The aim was to find, among 11 crystals of three elements, one whose formation energy is -1.96 eV/atom to within 0.08 eV/atom, calculating candidates one after another with r2SCAN in GPAW. The table gives the known mean atomic mass of every candidate.

```
candidate          mean atomic mass (u)
GePb6C5 (P31m)                   114.66
AlIn2As3 (Imm2)                   80.23
SrNb2C2 (P2/m)                    59.49
ZrTiO4 (P2_12_12)                 33.85
LiAuTe4 (P2/c)                   119.05
GaInSe2 (I4/mcm)                  85.62
Pb2Sb2O7 (Fd-3m)                  69.99
RbIrS2 (R-3m)                     85.45
ZnTeO4 (P2/c)                     42.83
ScNbC2 (P4/mmm)                   40.47
Y2CdS4 (spinel)                   59.78
```

The choice is guided by earlier results for crystals of three elements, in which a higher mean atomic mass mostly came with a higher formation energy.

We started with ZrTiO4, which gives -3.49 eV/atom. The result is under the target, so the next choice was Pb2Sb2O7, with its higher mean atomic mass of 69.99 u. It gives -1.44 eV/atom. A straight line through the last two results puts the target at a mean atomic mass of about 60.82 u. Of the remaining candidates, Y2CdS4 (59.78 u) comes nearest, and it gives -1.99 eV/atom. The result falls within the tolerance, so this is the crystal the search was looking for.